### A wanted formation energy among crystals that contain cadmium

One candidate at a time, r2SCAN calculations in VASP give the formation energy of 15 crystals that contain cadmium until one reaches -1.9591 eV/atom, within 0.0500 eV/atom. For each candidate, earlier calculations have already given the mean nearest-neighbour distance:

| candidate | structure | mean nearest-neighbour distance (Å) |
|---|---|---|
| MgCdHg2Se4 | Pmm2 | 2.62 |
| CdCu2SnSe2S2 | Pc | 2.38 |
| CdSn2Pb3Te6 | Cmmm | 3.13 |
| MgCdPb2O4 | Pm | 2.08 |
| Cd3SeS2 | Imm2 | 2.56 |
| CdAg2SnSe2S2 | Aem2 | 2.50 |
| Al3GaCd2Se8 | C2 | 2.44 |
| KCdCO3F | P-6m2 | 1.76 |
| Zn2CdHg3Te6 | Cm | 2.73 |
| CdSn2PbS4 | P4/mmm | 2.89 |
| Cd2TeSe | C2 | 2.71 |
| Mg2ZnCd5O8 | Cm | 2.04 |
| YCdAu2 | Heusler | 3.00 |
| MgCd2SnS4 | P3m1 | 2.54 |
| ZnCd3Se4 | Pmc2_1 | 2.55 |

The choice rests on earlier results for crystals that contain cadmium. There, the formation energy is mostly higher where the mean nearest-neighbour distance is larger.

Starting with MgCd2SnS4 gives -0.8210 eV/atom.

To bring the value down, the next candidate has a smaller mean nearest-neighbour distance: KCdCO3F (1.76 Å). It returns -1.9262 eV/atom.

The search ends here, after two runs. This crystal is the one sought.